Here the task is to find which strain along [001] under uniaxial stress gives Mg2GaAgTe4 (I-42m) a volume per atom of 32.690 Å³, within 0.020 Å³, and HSE06 calculations in the unnamed plane-wave code do the work. Now, runs can be done at 0, +1.5, +3 and +4.5 %, but not at any other setting.

We start at 0 %, which gives 32.348 Å³. What we have so far is too low. Physics helps here: stretching a crystal usually gives it more volume. Following that, the next setting is +3 %, and it gives 32.567 Å³. Drawing a straight line through the last two points puts the target near +4.7 %, so we go to +4.5 %, the closest available setting, and get 32.679 Å³. This lands close enough to 32.690 Å³, so we are done after three runs.